# In-plane stress of WMo2N3 (P-3m1) as a function of biaxial strain in the (0001) plane

A target in-plane stress of 5.6 GPa, with a tolerance of 1.0 GPa, is set for WMo2N3 (P-3m1). The required biaxial strain in the (0001) plane is located by calculations with PBEsol in VASP. Runs are possible only at the following settings: -1.6, -0.8, +0.8 and +1.6 %.

The search is started at +1.6 %, where 11.1 GPa is obtained. The value obtained so far is too high. Since more stretching needs more tensile stress, −0.8 % was run next, and −5.7 GPa was obtained.

The last two runs, joined by a straight line, point to about +0.81 %. The nearest setting that can be used is +0.8 %, where 5.7 GPa is found. The tolerance is met, and the search is concluded after three runs.